We now ask which of 13 crystals that contain tungsten has a density of states near the Fermi level of 0.339 states/eV per atom, within 0.030 states/eV per atom. The density of states near the Fermi level is calculated with LDA in Quantum ESPRESSO, one candidate at a time. Before these calculations, the structures were relaxed with a different method, r2SCAN. Each candidate comes with a known mean atomic mass, listed here.

| candidate | structure | mean atomic mass (u) |
|---|---|---|
| TaW2Si6 | C2/m | 79.68 |
| IrWO5 | Amm2 | 65.15 |
| W2Mo3 | I4/mmm | 131.11 |
| Zr2W3Si4 | C2/m | 94.03 |
| WMoSb2P2 | Cm | 97.54 |
| PtRu2W | Amm2 | 145.26 |
| Ti2WSiC4 | P3m1 | 44.46 |
| TaNb2Al2W3 | C2 | 121.53 |
| TiWO4 | I-4m2 | 49.28 |
| Ba2CoWO6 | Fm-3m | 61.34 |
| Ta3W2 | I4/mmm | 182.11 |
| CoWPb2O6 | Fm-3m | 75.32 |
| Ta2WN3 | P-6 | 97.96 |

To choose among the candidates, we use a trend seen in earlier results for crystals that contain tungsten: those with a higher mean atomic mass mostly show a higher density of states near the Fermi level.

We start the search with Ba2CoWO6 and obtain 0.476 states/eV per atom.

We are above the target, and a crystal with a lower mean atomic mass comes next: Ti2WSiC4, at 44.46 u. Its result is 0.333 states/eV per atom.

Since this falls within the tolerance, this crystal is the answer, found after two runs.